**Selecting one of the films that contain lanthanum by its electron affinity**

An electron affinity of 2.185 eV, within 0.080 eV, is sought among 8 films that contain lanthanum. Candidates are calculated one after another with LDA in CP2K 2026.2. The calculations used structures relaxed beforehand with PBE.

Earlier calculations provide the band gap of all candidates. They are collected in the table below.

```
candidate       crystal structure    film  band gap (eV)
LaYO3(010)                 P2_1/m   5.7 Å           2.54
La2MgTiO6(010)             P2_1/c   8.5 Å           2.95
La2SO6(001)                  C2/c  12.1 Å           4.05
LaInCu2O4(010)               C2/m   9.1 Å           1.15
LaBO3(010)                 P2_1/m   5.1 Å           3.57
KLaTi2O6(100)               I-42m  11.1 Å           2.28
LaOF(110)            half-Heusler   6.1 Å           3.49
LaAlO3(100)                I4/mcm   5.4 Å           3.57
```

For films that contain lanthanum, earlier results link a larger band gap with a smaller electron affinity in most cases. The choice of the next candidate followed this rule.

The first calculation, for KLaTi2O6(100), gives 3.992 eV.

This lies above the target. A larger band gap is needed. La2SO6(001) has 4.05 eV and gives 1.093 eV.

From the last two results, a linear estimate gives a band gap of about 3.38 eV. The next candidate is LaOF(110), with 3.49 eV. It gives 1.234 eV.

This lies below the target. A smaller band gap is needed. LaYO3(010) has 2.54 eV and gives 1.624 eV.

Of the values computed in four runs, the one for LaYO3(010) (1.624 eV) came closest. By those results and the search rule, the wanted crystal should have a band gap between 2.28 eV and 2.54 eV. No untried candidate falls there, so the search ends without a result.